Using PBEsol in VASP, we look for the strain along [010] under uniaxial stress that brings the minimum direct gap of WMoO6 (P2_1) to 1.518 eV, allowing a tolerance of 0.006 eV. Calculations are available only at the following settings: -2.25, -1.5, -0.75 and 0 %.

We begin at -0.75 %, where the calculation yields 1.492 eV. That falls short of the target. To learn which way the value moves, a second run is made at 0 %, yielding 1.403 eV. The last step went the wrong way, so the next run is on the other side, at -1.5 %. It gives 1.506 eV. The change was in the right direction but too small, so we go on to -2.25 % and obtain 1.522 eV. The value falls within the tolerance, and the search stops here, having used four runs. An interpolation between the runs places the exact value of 1.518 eV near -2.062 %.